Using the unnamed code at the r2SCAN level, I search 14 crystals that contain cadmium for an effective hole mass of 0.48 mₑ, with a tolerance of 0.03 mₑ, calculating one candidate at a time.

The table gives the minimum direct gap of every candidate, as obtained in earlier calculations.

| candidate | structure | minimum direct gap (eV) |
|---|---|---|
| Zn5Cd2Se7 | R3m | 1.3 |
| BeCdSi2As4 | I-4 | 1.5 |
| Ba2CdSe2F2 | P-4m2 | 2.4 |
| Zn2Cd3Te3S2 | R3m | 0.4 |
| Zn3CdSe2S2 | P3m1 | 1.8 |
| CsCd4P3 | R-3m | 0.3 |
| Zn4CdTe4Se | Imm2 | 1.5 |
| Zn3Cd2Te3Se2 | R3m | 0.7 |
| Cd2SiGeN4 | I-4 | 2.0 |
| CdPb5S6 | C2/m | 1.2 |
| BeCd2Se3 | Cc | 1.8 |
| Cd6Te3Se2S | P3m1 | 0.6 |
| Mg2Zn2CdS5 | I-4m2 | 2.6 |
| MgCdSeS | Pmm2 | 2.2 |

Earlier results for crystals that contain cadmium show that those with a larger minimum direct gap mostly have a larger effective hole mass. I use this trend to guide the choice of the next candidate.

The first candidate is Zn2Cd3Te3S2, for which I obtain 0.26 mₑ.

Since the value is too low, the next candidate should have a larger minimum direct gap. I take CdPb5S6 (1.2 eV), which yields 0.49 mₑ.

This crystal is the one sought, as its value is close enough to 0.48 mₑ to meet the tolerance.